# The mean nearest-neighbour distance of AlSb (zinc blende) as a function of shear strain between [001] and [110]

For AlSb (zinc blende), we want the shear strain between [001] and [110] at which its mean nearest-neighbour distance equals 2.6887 Å within 0.0010 Å. Runs with PBE in VASP settle this. Calculations were possible only at 0, +1.8, +3.6 and +5.4 %.

At 0 %, the first calculation gives 2.6985 Å.

Our first run used the outermost setting there is, and the value it gave is too high. That leaves just one side to explore, so we move on to +3.6 %, which yields 2.6803 Å.

Drawing a straight line through the last two results, we expect the target at about +1.9 %. The nearest setting we can use is +1.8 %. It gives 2.6892 Å.

The result is within the tolerance, so the search is complete after three runs in total.